Search over pressure for the density of CdP2 (Pna2_1)

The aim was a density of 4.18 g/cm³ for CdP2 (Pna2_1), with a tolerance of 0.01 g/cm³, reached by varying the pressure. All runs were done in VASP 6.6.1 at the HSE06 level. Runs were available for 0, 1, 2, 3 and 4 GPa, and only for these.

Starting at 0 GPa, the calculation returned 4.12 g/cm³. The result up to this point was too low, and pressure raises the density. The search accordingly moved to 2 GPa, where the value was 4.25 g/cm³.

A linear estimate from the last two runs put the target at about 0.9 GPa. The run was made at 1 GPa, the closest setting available, and gave 4.18 g/cm³. With this the target of 4.18 g/cm³ was met within the tolerance, and the search stopped.